This entry searches 13 crystals that contain tungsten for a Young's modulus of 302.5 GPa within 10.0 GPa. Each candidate is calculated in turn with PET-OMat-S in UPET.

The table lists the formation energy of every candidate, taken from earlier calculations.

| candidate | structure | formation energy (eV/atom) |
|---|---|---|
| Ga12W | Im-3 | 0.027 |
| NbW2MoSi8 | Cmmm | -0.400 |
| WSnS4 | P-4m2 | -0.475 |
| Cu2PtW | P4/mmm | 0.320 |
| FeNiPtW | P4mm | -0.072 |
| TaW7N8 | Fmm2 | -0.340 |
| W3Si5Ge | Fmm2 | -0.247 |
| Ru2W3Si10 | C2/m | -0.302 |
| Ti3Al2W3C4 | P-3m1 | -0.501 |
| Nb3W4 | Cm | -0.034 |
| W6Mo | C2/m | -0.004 |
| TiTaWC3 | C2/m | -0.506 |
| NbVW2Si4Ge4 | Pmmm | -0.198 |

Among crystals that contain tungsten, a higher formation energy has mostly gone with a lower Young's modulus in earlier results. The choice of the next candidate relies on this, within crystals that contain tungsten only. The first candidate is NbW2MoSi8, with a Young's modulus of 360.6 GPa. Above target, so a higher formation energy is needed. Ru2W3Si10, at -0.302 eV/atom, gives 302.8 GPa. This crystal is the one sought, and the search ends after two runs.